Among 9 yttrium-doped crystals, the search looks for one with a change in volume per atom of 1.337 % (within 0.100 %). Each candidate is calculated separately with r2SCAN in the unnamed plane-wave code. Listed below is the distance to the site's neighbours for each candidate, known from calculations carried out earlier.

```
candidate    crystal structure                     defect  mean distance to neighbours (Å)
CaSc2O4                   Cmcm  Y-doped, cell of 42 atoms                           2.3384
Cu2ZnSnSe4                 I-4  Y-doped, cell of 32 atoms                           2.7121
TiO2                  I4_1/amd  Y-doped, cell of 54 atoms                           2.1740
LiNbO3                     R3c  Y-doped, cell of 40 atoms                           2.2279
ScTaO4                    P2/c  Y-doped, cell of 24 atoms                           2.2420
Hf2Ti5NbSi8               Pmm2  Y-doped, cell of 32 atoms                           3.0149
HfN                  rock salt  Y-doped, cell of 32 atoms                           2.3346
BaMg2Zn2Si3              P-4m2  Y-doped, cell of 32 atoms                           3.3517
Zr2HfTiO8                 C222  Y-doped, cell of 36 atoms                           2.2366
```

Within yttrium-doped crystals, previous results show an opposite trend between the two properties: as the distance to the site's neighbours increases, the change in volume per atom mostly decreases. The next candidate is chosen with this in mind.

The search starts with Y-doped Cu2ZnSnSe4, whose change in volume per atom turns out to be 0.950 %. To bring the result up, the search picks a crystal with a smaller distance to the site's neighbours: Y-doped HfN (2.3346 Å). It gives 1.279 %. The search stops here, since this crystal is the one that was looked for.